A search over the biaxial strain in the (001) plane for the volume per atom of Si4GeSn3 (Cm)

Using PET-OMat-S as run in UPET 0.3.1, calculations are performed for Si4GeSn3 (Cm) at several values of the biaxial strain in the (001) plane until its volume per atom lies within 0.050 Å³ of 26.568 Å³. Runs can be carried out only at -1.2, 0, +1.2 and +2.4 %, so the answer has to be found among these settings.

Starting at +2.4 %, the calculation returns 26.925 Å³.

So far the value is too high. Since stretching a crystal usually gives it more volume, the next setting should lie on the side that corrects this, and 0 % was chosen. It gave 26.225 Å³.

By a linear estimate from the two most recent runs, the target lies at about +1.2 %. The calculation at the nearest available setting, +1.2 %, gives 26.583 Å³.

This is close enough to the target to end the search, which took three runs in total.